# Films with (11-20) faces and their electron affinities: finding the one we needed

The search ran over 8 films with (11-20) faces, looking for an electron affinity of 4.17 eV within 0.04 eV. Candidates were calculated one after another with HSE03 in VASP. All the crystal structures had been relaxed beforehand with r2SCAN, and those were the structures the calculations used. The table below gave the band gap for every candidate, taken from earlier calculations.

| candidate | crystal structure | film | band gap (eV) |
|---|---|---|---|
| Ga5Sb2As2P(11-20) | R3m | 6.2 Å | 0.633 |
| Ge4SnTe4Se(11-20) | R3m | 4.2 Å | 1.162 |
| AlGaPN(11-20) | P3m1 | 5.2 Å | 1.827 |
| ZnHgTeSe(11-20) | P3m1 | 12.9 Å | 1.260 |
| CdHgSeS(11-20) | R3m | 8.5 Å | 1.694 |
| AlGaIn3P5(11-20) | R3m | 4.0 Å | 2.470 |
| SnPb4Te3S2(11-20) | R-3m | 4.4 Å | 1.643 |
| Hg2TeSe(11-20) | R3m | 9.1 Å | 1.125 |

Earlier results for films with (11-20) faces showed that those with a larger band gap mostly had a smaller electron affinity. We used that to guide the choice.

We picked Ge4SnTe4Se(11-20) to start with, and it came out at 3.90 eV. It was too low, so we went for a crystal with a smaller band gap. That was Ga5Sb2As2P(11-20), at 0.633 eV, and it came out at 4.59 eV. A straight line through the last two results put the target at a band gap of about 0.955 eV. Of the crystals left, Hg2TeSe(11-20) came nearest, with 1.125 eV, and it gave 4.33 eV. We stopped the search without a match. Going by the rule that guided it and what we had already computed, the band gap had to land between 1.125 eV and 1.162 eV to reach 4.17 eV. No candidate we hadn't tried yet sat in that window. Of everything we ran, Hg2TeSe(11-20) came closest, with 4.33 eV.